Among 11 crystals of three elements, one is sought whose maximum zone-centre phonon frequency without LO shift equals 681 cm⁻¹ to within 20 cm⁻¹. Candidates are calculated one by one with PET-MAD-S 1.6 in UPET 0.3.1. Earlier calculations give the mean nearest-neighbour distance for every candidate. The values are as follows.

| candidate | mean nearest-neighbour distance (Å) |
|---|---|
| CaLiF3 (cubic perovskite) | 2.00 |
| Si7GeSn2 (Imm2) | 2.43 |
| SrSbBr (Fdd2) | 3.04 |
| Ba3CdF8 (Pm-3m) | 2.49 |
| Al3Ag5Sb4 (Pmm2) | 2.87 |
| Ga3SbN4 (P3m1) | 1.97 |
| Zn5Te4Se (R3m) | 2.59 |
| Ga2CS (R3m) | 2.06 |
| In4Br3Cl (Cmmm) | 3.37 |
| Ti5W3C4 (R3m) | 2.10 |
| CaZn2As2 (P-3m1) | 2.61 |

Previous results for crystals of three elements relate the two properties. Those with a larger mean nearest-neighbour distance mostly have a lower maximum zone-centre phonon frequency without LO shift, and this directs the choice.

Starting with CaLiF3, the result is 593 cm⁻¹.

To raise the value, a candidate with a smaller mean nearest-neighbour distance is taken: Ga3SbN4, at 1.97 Å. The result is 680 cm⁻¹.

This crystal fulfils the condition. The search ends after two runs.